Band gap of AlInO3 (R3c) as a function of biaxial strain in the (0001) plane

The biaxial strain in the (0001) plane is sought at which AlInO3 (R3c) has a band gap of 2.448 eV, with a tolerance of 0.020 eV. Calculations with PBE in VASP 6.6.1 decide the question. Runs can be performed at -2, -1, 0, +1 and +2 %, and at no other setting.

At 0 % the calculation yields 2.279 eV. Since the result lies below the target and one run fixes no direction, a further run is made at +2 %. It yields 2.063 eV. Assuming a straight line through the last two results, the target lies near -1.6 %. The run is made at the closest available setting, -2 %, and gives 2.440 eV. The deviation from 2.448 eV is within the tolerance. The search is complete after three runs.

A complete record of the runs, in the order carried out, is given below.

| strain (%) | band gap (eV) |
|---|---|
| 0 | 2.279 |
| 2 | 2.063 |
| -2 | 2.440 |